## Choosing the biaxial strain in the (001) plane that gives TiTaCo3Ru3 (P4mm) a target density

Let us find the biaxial strain in the (001) plane at which TiTaCo3Ru3 (P4mm) reaches a density of 11.682 g/cm³, to within 0.010 g/cm³. We try settings one at a time, calculating each with VASP 6.6.1 at the PBEsol level. Only the settings -3, -2, -1 and 0 % are open to us, so we work with these.

As a starting point we take 0 %, which gives 11.586 g/cm³.
The value so far is too low. Since stretching a crystal usually lowers its density, the next setting should be -2 %. It gives 11.783 g/cm³.
A linear estimate from the last two runs puts the target at roughly -1.0 %. The nearest setting we can use is -1 %, which gives 11.685 g/cm³.
That is within the tolerance of the target, so no further runs are needed.